### Finding the volume per atom that gives Lu (fcc) a chosen pressure

The aim is to find the volume per atom at which the pressure of Lu (fcc) reaches 7 GPa, within 1 GPa. Calculations with PBEsol in the unnamed code answer this. Only the settings 23.99, 25.08, 27.261, 28.351 and 30.532 Å³ are accessible in the calculations.

The first run, at 30.532 Å³, gives −4 GPa.

It is known that a smaller volume means a higher pressure. With the current value too low, this fixes the side on which the next setting lies. The run at 27.261 Å³ gave 0 GPa.

The last step went the right way but not far enough. The next run is at 25.08 Å³, further on. It gives 4 GPa.

Drawing a straight line through the last two points places the target near 23.4 Å³. At 23.99 Å³, the nearest setting, the result is 7 GPa.

This result lies within the tolerance, so the search ends here.